Our aim was to locate the thickness of a film with (100) faces at which Mg3Zn2O5 (C2/m) has an electron affinity of 3.910 eV, allowing a deviation of 0.007 eV, and we did this through a series of PBEsol calculations in Quantum ESPRESSO. The calculations could only be carried out at 4.3, 8.7, 13 and 17.3 Å, so the answer has to be read from these settings.

We began at 4.3 Å and obtained 4.058 eV. Since the first result was too high and had come from a setting at the edge of the range, every remaining candidate lay on a single side of it. The search moved to 8.7 Å, and this run gave 4.037 eV.

The value moved toward the target but did not reach it, so we pushed on to 13 Å and obtained 3.943 eV. The last step went in the right direction but not far enough, so we continued further to 17.3 Å, which gave 3.912 eV. This lies within the tolerance, so the search ended here after four runs.